Using PBEsol+D3(BJ) as run in SIESTA 5.4.2, calculations are performed for GaIn4Sb5 (Imm2) at several values of the share of Sb replaced by As until its density lies within 0.01 g/cm³ of 5.73 g/cm³. It should be kept in mind that the runs are restricted to the settings 0, 40, 60, 80 and 100 %.

The first calculation, at 60 %, gives 5.71 g/cm³. The result so far is too low, but with only one point the direction of change is not yet known. A second run at 100 % gives 5.61 g/cm³. The change was in the wrong direction. Reversing it, a calculation at 0 % gives 5.77 g/cm³. By a linear estimate from the two most recent runs, the target lies at about 25 %. The calculation at the nearest available setting, 40 %, gives 5.73 g/cm³. The value now agrees with the target of 5.73 g/cm³ within the tolerance, and the search is complete after four runs.

The following table gathers the runs described above and gives them in the order in which they were done.

```json
[
  {"share replaced (%)": 60, "density (g/cm³)": 5.71},
  {"share replaced (%)": 100, "density (g/cm³)": 5.61},
  {"share replaced (%)": 0, "density (g/cm³)": 5.77},
  {"share replaced (%)": 40, "density (g/cm³)": 5.73}
]
```